This search goes through 8 point defects in crystals that contain cadmium until one reaches a defect formation energy of 0.6 eV within 0.1 eV. Calculations use HSE06 in the unnamed plane-wave code, one candidate at a time. The maximum shift of a host atom of each candidate is known from earlier calculations:

\begin{tabular}{lrrr}
\hline
candidate & crystal structure & defect & max. shift of a host atom (Å) \\
\hline
CdSiSnO5 & C2/c & Si-on-Sn antisite, cell of 48 atoms & 0.26 \\
Ga4CdO7 & C2/c & Ga vacancy (site 2 of 2), cell of 23 atoms & 0.54 \\
ZnCd4Te4Se & I-4m2 & Te-on-Cd antisite (next to 2 Se and 2 Te), cell of 30 atoms & 0.40 \\
Zn3Cd4SeS6 & R3m & S vacancy (site 6 of 6), cell of 41 atoms & 0.47 \\
Cd2SeS & I-42d & Se-on-S antisite, cell of 40 atoms & 0.09 \\
Mg3Cd3Te2S4 & Pm & Cd-on-Mg antisite (site 1 of 3), cell of 48 atoms & 0.09 \\
Al4CdP4Se & R3m & Al interstitial, cell of 41 atoms & 0.25 \\
Zn3CdHg3Te7 & R3m & Hg-on-Zn antisite (site 1 of 3), cell of 42 atoms & 0.16 \\
\hline
\end{tabular}

Previous results for point defects in crystals that contain cadmium show maximum shift of a host atom and defect formation energy rising together in most cases, with a larger maximum shift of a host atom usually paired with a higher defect formation energy. This guides the selection. Starting with the Ga vacancy in Ga4CdO7, we obtain a defect formation energy of 10.1 eV. Since the value is too high, we choose the Se-on-S antisite in Cd2SeS, whose maximum shift of a host atom is smaller at 0.09 Å. The result is 0.1 eV. The result is below the target. We move to a larger maximum shift of a host atom and try the Hg-on-Zn antisite in Zn3CdHg3Te7 (0.16 Å), which gives 0.6 eV. With this result, the sought crystal is found and the search is complete.